At what biaxial strain in the (0001) plane does the volume per atom of Al4C3 (R-3m) come to 11.35 Å³, within 0.03 Å³? Calculations with PBE in VASP 6.6.1 answer this. The available settings are limited to -1.6, -0.8, 0, +0.8 and +1.6 %.

Starting at +0.8 %, the result is 11.81 Å³. Our current value is too high, and stretching a crystal usually gives it more volume. The search therefore moves to −0.8 %, which gives 11.49 Å³.

A straight line through the last two runs reaches the target at about −1.50 %. The nearest setting available is −1.6 %, which gives 11.34 Å³. This lies within the tolerance around the target of 11.35 Å³, and the search stops after three runs.